**Finding the shear strain between [100] and [001] at which Si2GeC (Pmm2) reaches a target mean nearest-neighbour distance**

For Si2GeC (Pmm2), which shear strain between [100] and [001] brings the mean nearest-neighbour distance to 2.092 Å, within 0.001 Å? We calculate it with PBE, using VASP. Any run has to use one of 0, +2.25, +4.5 and +6.75 %. Settings in between are not available.

The first calculation is at 0 %, and it gives 2.096 Å. The first run used an end of the available range and gave a value above the target. Only settings on one side remain, so +2.25 % is run next. It gives 2.092 Å. That is inside the tolerance. No further runs are needed.